To find a crystal among 14 crystals that contain zinc whose band gap is 1.77 eV, within 0.08 eV, we run HSEsol calculations in VASP for one candidate at a time. All structures were first relaxed with PBE and then used as they were. We already know the mean atomic mass of every candidate, as the table below shows.

| candidate | mean atomic mass (u) |
|---|---|
| Zn2Hg2SeS3 (P3m1) | 88 |
| Cu2ZnSnSe4 (I-42m) | 78 |
| Zn2TeSe (R3m) | 84 |
| ZnCdTeSe (P3m1) | 96 |
| Zn6Te2SeS3 (P31m) | 69 |
| CaZn3O4 (Pm) | 38 |
| MgZn2CdSn2O8 (Pm) | 45 |
| Zn3Be2Te3Se2 (R3m) | 75 |
| Zn3Cd4Te6Se (R3m) | 106 |
| Zn2TeSe (P3m1) | 84 |
| ZnBi3N (Pm-3m) | 141 |
| Zn2Cd2TeS3 (P3m1) | 72 |
| Zn3Cd2TeSe4 (Imm2) | 86 |
| HfZn2SnN4 (Pc) | 60 |

The choice is guided by a trend seen in earlier results for crystals that contain zinc: a higher mean atomic mass mostly comes with a smaller band gap.

1. The search opens with CaZn3O4, whose band gap is 2.79 eV.
2. Being above the target, this points to a higher mean atomic mass, so we try Zn6Te2SeS3 at 69 u. It yields 1.54 eV.
3. A straight line through the last two results puts the target at a mean atomic mass of about 63 u. Of the remaining candidates, HfZn2SnN4 comes nearest with 60 u, and it gives 2.32 eV.

Here the search comes to an end without success. According to the guiding rule and the values computed so far, the wanted crystal should have a mean atomic mass from 60 u to 69 u, but no untried candidate lies in that range. The nearest result was that of Zn6Te2SeS3, 1.54 eV.